Matching a required minimum direct gap within crystals of space group R-3m

Among 13 crystals of space group R-3m, a minimum direct gap of 2.52 eV, within 0.20 eV, is sought. Each candidate is calculated in turn with PBEsol in Quantum ESPRESSO.

The candidates and their known mean atomic mass are as follows.

```
candidate	mean atomic mass (u)
YOF	41.3
NaBrF2	35.2
SrCaTe2	95.7
KInS2	54.5
RbScSe2	72.1
BaGeF6	40.5
Ba2MgB2O6	37.9
Sn2SO3	52.9
ZnCN2	26.4
Zr2HfTiO8	44.7
LiAu3O2	105.0
BaSrO2	64.2
Sn2Se3S	84.4
```

Within crystals of space group R-3m, earlier results show mean atomic mass and minimum direct gap mostly moving in opposite directions, a higher mean atomic mass with a smaller minimum direct gap. This guides the search. ZnCN2 is calculated first and gives 3.28 eV. This is too high, so the next candidate has a higher mean atomic mass: Ba2MgB2O6, with 37.9 u. It gives 4.79 eV. Against the rule of thumb, Ba2MgB2O6 moved the result away from the target. The mean atomic mass does not decide alone. To bring the result down, RbScSe2 was tried, having a higher mean atomic mass of 72.1 u. It gives 1.96 eV. Drawing a straight line through the two most recent results points to a mean atomic mass of roughly 65.3 u. Among the candidates left, BaSrO2 lies closest, at 64.2 u, and its calculation returned 2.51 eV. That is close enough to the target, and this crystal is the one looked for.